### Setting the volume per atom of Cd6TeSe3S2 (Pm) by strain along [001] under uniaxial stress

Calculations with r2SCAN in VASP are used to locate the strain along [001] under uniaxial stress at which the volume per atom of Cd6TeSe3S2 (Pm) equals 28.583 Å³ to within 0.020 Å³. Runs are available only at -1.6, -0.8, 0, +0.8 and +1.6 %.

We begin at -1.6 % and obtain 28.494 Å³.

Because stretching a crystal usually gives it more volume, a value that is too low calls for a move toward -0.8 %. That run gives 28.582 Å³. The result matches the target of 28.583 Å³ within the tolerance, so the search stops after two runs.